The target is a work function of 3.1 eV, within 0.1 eV. The candidates are 15 films that contain silicon. One candidate at a time is calculated with PBEsol in VASP 6.6.1.

The table below lists one value per candidate. That value is the mean nearest-neighbour distance, taken from earlier calculations.

```
candidate         crystal structure                     film  mean nearest-neighbour distance (Å)
PtSi(001)                      Pnma                   14.8 Å                                 2.41
WMoSi4(010)                    Cmmm                    7.8 Å                                 2.52
SiC(11-20)                NiAs type                    7.1 Å                                 1.92
CoPtSi2(001)                   P2_1                    4.7 Å                                 2.33
PdIrSi2(100)                 Pmn2_1                    3.5 Å                                 2.35
CoNiIrSi6(100)                 I4mm                    3.8 Å                                 2.30
PdPtSi(100)                   I-4m2                    4.0 Å                                 2.40
PdPtSi2(010)                 Pmn2_1                   11.1 Å                                 2.41
NiIrSiGe(110)                  Pmm2                    6.8 Å                                 2.38
NiSi2(110)                 fluorite                   11.5 Å                                 2.30
BaMgSi(100)                  P4/nmm                   11.5 Å                                 2.93
SiGeSn2(010)                   Fmm2                   10.5 Å                                 2.62
Al7Pt6Si2(10-10)                  –  11 Å, Si at the surface                                 2.46
TaSi2(0001)                  P6_422                    8.7 Å                                 2.58
TaVWSi6(110)                   I4mm                    9.0 Å                                 2.54
```

This search draws on earlier results for films that contain silicon. In those, the work function was mostly smaller when the mean nearest-neighbour distance was larger. The next candidate is chosen accordingly.

The search starts with SiGeSn2(010). The result is 4.3 eV. This is above the target. The next candidate should have a larger mean nearest-neighbour distance. The choice is BaMgSi(100) (2.93 Å), which gives 3.0 eV. This is the crystal sought. The search stops after two runs.